At which biaxial strain in the (010) plane does the density of B6PN5 (Cm) come to 3.26 g/cm³, within 0.01 g/cm³? The following runs with MACE-MPA-0 in MACE settle this. Calculations are available only at the following settings: -2, -1, 0, +1 and +2 %.

At 0 %, the first calculation gives 3.31 g/cm³. The next run uses +2 %. It was chosen because the value so far is too high and because stretching a crystal usually lowers its density. The result is 3.21 g/cm³. A linear estimate based on the last two runs points to about +1.0 %. At +1 %, the closest setting available, we obtain 3.26 g/cm³. This meets the target within the tolerance, and the search is complete after three runs.